### Screening crystals that contain silicon for a target minimum direct gap

I was looking for one among 11 crystals that contain silicon with a minimum direct gap of 5.98 eV, to within 0.10 eV. Each candidate was calculated in turn in GPAW 26.7.0 using r2SCAN. The structures were not relaxed in these runs, as that had already been done with PBE. The mean atomic mass of each candidate was already known and is listed below.

| candidate | mean atomic mass (u) |
|---|---|
| SrSiGe2S5 (Cm) | 46.8 |
| SiGe (Pnma) | 50.4 |
| Si2TeS3 (C2) | 46.7 |
| Ge2SiN4 (R3m) | 32.8 |
| Ca2TiSiO6 (P4/mmm) | 25.2 |
| SiGe2SnS5 (Cm) | 50.3 |
| Si3SnO8 (P2/m) | 27.6 |
| SiO2 (P6_3/mmc) | 20.0 |
| SiGe7 (P3m1) | 67.1 |
| Zr3Si5C8 (P3m1) | 31.9 |
| NbSi2BiO8 (I-4m2) | 40.5 |

Among crystals that contain silicon, earlier results showed mean atomic mass and minimum direct gap mostly moving in opposite directions: a higher mean atomic mass usually meant a smaller minimum direct gap. This guided the choice.

1. First I calculated SrSiGe2S5. Its minimum direct gap was 1.39 eV.
2. The result was below the target, so the next candidate needed a lower mean atomic mass. I chose SiO2 (20.0 u), which gave 6.03 eV.

That matched the target of 5.98 eV within the tolerance, which made this crystal the answer.